The aim was to find the isotropic strain at which the pressure of Ti (hcp) reached -6.2 GPa, within 0.4 GPa. This was answered with r2SCAN calculations in the unnamed code. Only the settings +0.5, +1, +1.5, +2, +2.5 and +3 % were available for the runs.

The search began at +0.5 %, which gave -1.7 GPa. Because compressing the lattice raises the pressure and the value so far was too high, the setting +1 % was tried next. It gave -3.3 GPa. A linear estimate from the last two runs put the target at about +1.91 %. The run was made at +2 %, the nearest available, and gave -6.2 GPa. The value lay within the tolerance, which ended the search.